Tuning the mean nearest-neighbour distance of TiTaCN (R3m) by adjusting the pressure

The target is a mean nearest-neighbour distance of 2.151 Å for TiTaCN (R3m), to within 0.001 Å. Runs with r2SCAN in VASP 6.6.1 at different values of the pressure are used to locate it. The calculations are restricted to the following settings: 0, 2, 4 and 6 GPa.

Starting at 0 GPa, we obtain 2.164 Å. With the value too high, the choice of the next setting follows from the fact that pressure usually brings the atoms closer together. Accordingly, 4 GPa is tried next, and it yields 2.155 Å. Drawing a straight line through the two most recent points gives roughly 5.8 GPa for the target. The closest setting we can use is 6 GPa, and it yields 2.151 Å. The search ends here, since 2.151 Å at 6 GPa lies within the tolerance.

All runs discussed so far are summarized in the following table, listed in the sequence in which they were carried out.

\begin{tabular}{lr}
\hline
pressure (GPa) & mean nearest-neighbour distance (Å) \\
\hline
0 & 2.164 \\
4 & 2.155 \\
6 & 2.151 \\
\hline
\end{tabular}